The effective electron mass of crystals that contain gallium and the closest match to a target

The task is to find, among 14 crystals that contain gallium, one with an effective electron mass of 0.13 mₑ within 0.03 mₑ. Candidates are calculated one by one with r2SCAN+rVV10 in the unnamed plane-wave code. The minimum direct gap of each candidate is known from earlier calculations and is listed below.

| candidate | structure | minimum direct gap (eV) |
|---|---|---|
| LaYGa2O6 | I-42m | 4.1 |
| AlGaCu2O4 | P-3m1 | 2.7 |
| GaIn3Se3S | Pm | 0.9 |
| Ga3SbAsP | Imm2 | 0.7 |
| Al2GaSbAs2 | P3m1 | 0.3 |
| GaBP2 | P-6m2 | 0.9 |
| LaGa2BiO6 | I-42m | 3.1 |
| Ga2Ge2O5 | P-3m1 | 1.1 |
| Al3GaInSb5 | R3m | 0.5 |
| Ga3AlN4 | P3m1 | 2.8 |
| Sc3AlGaN5 | R3m | 1.9 |
| YSc4GaN6 | Cmmm | 0.7 |
| Sc6GaN7 | C2/m | 1.2 |
| YGaInN3 | P3m1 | 1.9 |

For crystals that contain gallium, earlier results link a larger minimum direct gap to a larger effective electron mass in most cases. The choice of the next candidate follows this trend. First comes Sc3AlGaN5. Its effective electron mass is 0.41 mₑ. Since the value lies above the target, Al3GaInSb5 is chosen next for its smaller minimum direct gap of 0.5 eV. It yields 0.07 mₑ. This is too low, so the next candidate has a larger minimum direct gap: Ga3SbAsP, at 0.7 eV. It gives 0.07 mₑ. The value is too low. With a larger minimum direct gap of 0.9 eV, GaIn3Se3S is next and gives 0.13 mₑ. GaIn3Se3S meets the target with 0.13 mₑ, after four runs.